Search among crystals of space group Pa-3 for a given Debye temperature

With LDA in SIESTA 5.4.2, 10 crystals of space group Pa-3 are calculated one at a time until a Debye temperature within 20 K of 197 K is found. The candidates and their mean nearest-neighbour distance, as obtained in earlier calculations, are set out below.

```
candidate  mean nearest-neighbour distance (Å)
PdTe2                                   2.7162
RuO2                                    1.9627
TiSe2                                   2.5606
WS2                                     2.3868
HfS2                                    2.5249
PtTe2                                   2.7202
ZrTe2                                   2.8894
TiS2                                    2.4215
RuS2                                    2.2468
GeO2                                    1.9222
```

The choice is guided by earlier results for crystals of space group Pa-3: in most of them, a larger mean nearest-neighbour distance is accompanied by a lower Debye temperature.

The search starts with GeO2, which gives 792 K. The result exceeds the target. The next candidate therefore has a larger mean nearest-neighbour distance: PtTe2 (2.7202 Å), which gives 206 K. This is the crystal that was sought, and the search ends.